Screening crystals that contain oxygen by band gap

I look for a band gap of 10.107 eV, within 0.200 eV, among 9 crystals that contain oxygen. The calculations are done with B3LYP in the unnamed plane-wave code, one crystal at a time. For the structures I relied on a prior relaxation with PBEsol, a separate method from the one behind these numbers. Each candidate comes with a known mean atomic mass, given in this table.

```json
[
  {"candidate": "BaSrTi2O6 (Fm-3m)", "mean atomic mass (u)": 42},
  {"candidate": "SnO2 (I-42d)", "mean atomic mass (u)": 50},
  {"candidate": "SrZrAl2O6 (R32)", "mean atomic mass (u)": 33},
  {"candidate": "Ba2Ti3SnO9 (P4/mmm)", "mean atomic mass (u)": 45},
  {"candidate": "CO2 (I-42d)", "mean atomic mass (u)": 15},
  {"candidate": "Hf2SiGeO8 (I-4)", "mean atomic mass (u)": 49},
  {"candidate": "ZrHfTi2O8 (C222)", "mean atomic mass (u)": 41},
  {"candidate": "SiO2 (I-42d)", "mean atomic mass (u)": 20},
  {"candidate": "GeO2 (I-42d)", "mean atomic mass (u)": 35}
]
```

Among crystals that contain oxygen, a higher mean atomic mass has mostly gone with a smaller band gap in earlier results, so I let that steer the search.

The first candidate is SrZrAl2O6. It gives 5.457 eV. Since the value lies below the target, I choose a crystal with a lower mean atomic mass. This is CO2 (15 u), which gives 10.216 eV. This is near enough to 10.107 eV, and I take this crystal as the one sought.